The aim is to find the pressure at which SrZrO3 (P4mm) has a mean nearest-neighbour distance of 2.176 Å, to within 0.001 Å. Runs are made with PBE in VASP. The available settings are 0, 3, 6 and 9 GPa. Runs at other values are not possible.

A first calculation at 0 GPa gives 2.187 Å.

Current value: too high. Because pressure usually brings the atoms closer together, the search moves toward 6 GPa. Result: 2.176 Å. This is within the tolerance, so the search stops here.